Problem: at which biaxial strain in the (001) plane does the mean nearest-neighbour distance of ZrHf3Ti2N6 (C2/m) reach 2.218 Å, within 0.001 Å? We answer this with PET-OMat-S calculations in UPET 0.3.1. Calculations are available only at the following settings: -1.6, -0.8, 0, +0.8 and +1.6 %.

We begin at 0 % and obtain 2.206 Å.

So far the result is too low. We know that stretching a crystal usually moves its atoms apart. Following that, the next run uses +0.8 % and yields 2.212 Å.

The linear estimate from the last two runs is about +1.60 %. Taking the nearest setting, +1.6 %, we find 2.218 Å.

We have reached the target of 2.218 Å within the tolerance, so we stop.

For reference, all runs from this exercise are collected here in the order they were carried out.

| strain (%) | mean nearest-neighbour distance (Å) |
|---|---|
| 0 | 2.206 |
| 0.8 | 2.212 |
| 1.6 | 2.218 |